Which of 13 crystals of space group I-42m has a mean nearest-neighbour distance of 2.664 Å, within 0.030 Å? We calculated the mean nearest-neighbour distance with PBE in VASP, one candidate at a time. The mean atomic mass of each candidate is known and given in the table.

| candidate | mean atomic mass (u) |
|---|---|
| Ba3Sr3Pb2SO | 114 |
| SrZrAl2O6 | 33 |
| NaScTi2O6 | 26 |
| Si7Sn | 39 |
| Ti2InAgO6 | 41 |
| MgZnCd2Te4 | 103 |
| Zr2InAgO6 | 50 |
| KLaZr2O6 | 46 |
| CaTi2PbO6 | 44 |
| NaMn2InSe4 | 70 |
| CrCu2SnS4 | 53 |
| Hf2InAgO6 | 68 |
| AgIO4 | 50 |

Among crystals of space group I-42m, a higher mean atomic mass mostly goes with a larger mean nearest-neighbour distance, according to earlier results. This trend guided the search.

The first candidate is Zr2InAgO6. Its mean nearest-neighbour distance is 2.174 Å. The value is too low. The next candidate, NaMn2InSe4, has a higher mean atomic mass of 70 u and gives 2.583 Å. The result falls short of the target. MgZnCd2Te4, with its higher mean atomic mass of 103 u, gives 2.749 Å. The search ends here with no result. The mean atomic mass sought lies between 70 u and 103 u, as follows from the computed values and the search rule. None of the uncomputed candidates falls in this window. The closest result remains that of NaMn2InSe4, at 2.583 Å, against a target of 2.664 Å.